We want the biaxial strain in the (0001) plane at which Mn3Sn (P6_3/mmc) has a volume per atom of 13.063 Å³, within 0.020 Å³. The calculations for this are done with PBEsol in VASP. Only the settings -1, -0.5, 0, +0.5 and +1 % can be used for the runs, so we have to pick from this list.

We start at 0 % and get 13.248 Å³. So far the value is too high. Here some physics helps: stretching a crystal usually gives it more volume. Following that, we try -1 % and get 13.057 Å³. This result is within the tolerance, and we are done after two runs.